Finding the biaxial strain in the (10-10) plane at which Ti2O3 (R-3c) reaches a given density

Calculations with MACE-MPA-0 in MACE are used to find a biaxial strain in the (10-10) plane for Ti2O3 (R-3c). At that setting, the density should equal 4.49 g/cm³ within 0.01 g/cm³. The choice of setting is limited. A run can be made at -1, 0, +1 and +2 % only.

A first calculation at -1 % yields 4.55 g/cm³.

So far the result is too high. It is known that stretching a crystal usually lowers its density. The search therefore moves to +1 %. The value there is 4.49 g/cm³. The target of 4.49 g/cm³ is thus met. The search required two runs.